On the pressure required for a given minimum direct gap of SiO2 (P3_221)

The question is at which pressure the minimum direct gap of SiO2 (P3_221) reaches 7.09 eV, within 0.02 eV. I approached it with r2SCAN calculations in the unnamed plane-wave code. Calculations can only be run at the following settings: 0, 1.5, 3 and 6 GPa.

At 0 GPa, the calculation gives 6.90 eV.

With the first run at the end of the available range giving a value that is too low, all remaining settings lie on one side of it. Of these, 1.5 GPa is tried next and gives 7.01 eV.

Drawing a straight line through the two most recent points puts the target near 2.6 GPa, so the next run is at 3 GPa, the closest setting available, and it yields 7.09 eV.

This agrees with 7.09 eV within the tolerance, so no further runs are needed.